## Finding the share of In replaced by Al that sets the lattice parameter a of Ga2In4TeSe5 (single layer)

We look for the share of In replaced by Al at which Ga2In4TeSe5 (single layer) has a lattice parameter a of 3.83 Å, within 0.01 Å. The runs use PBEsol in GPAW. We can only run the calculations at 0, 12.5, 62.5, 75 and 100 %.

We start at 0 %. The result is 3.95 Å.

The first run used an end setting and gave a value that was too high. Only settings on one side remain. The next is 12.5 %, which gives 3.94 Å.

The value moved toward the target but stopped short. At 75 %, further on, it is 3.83 Å.

That is close enough to 3.83 Å. The search stops after three runs.